The biaxial strain in the (0001) plane at which Al4InAs2P3 (R3m) has a minimum direct gap of 2.07 eV (tolerance 0.01 eV) is determined from a series of r2SCAN calculations with VASP 6.6.1. The crystal structures were relaxed beforehand with PBE. Calculations are available only at 0, +0.8, +1.6 and +2.4 %.

The first run, at +2.4 %, gives 1.97 eV. The value from the first run, taken at the outermost setting, was too low. This left one side of the range open, and +0.8 % was tried next, with the result 2.14 eV. A straight line through the last two runs reaches the target at about +1.46 %. The nearest available setting is +1.6 %, which gives 2.07 eV. The deviation from the target 2.07 eV is within the tolerance, so the search stops here.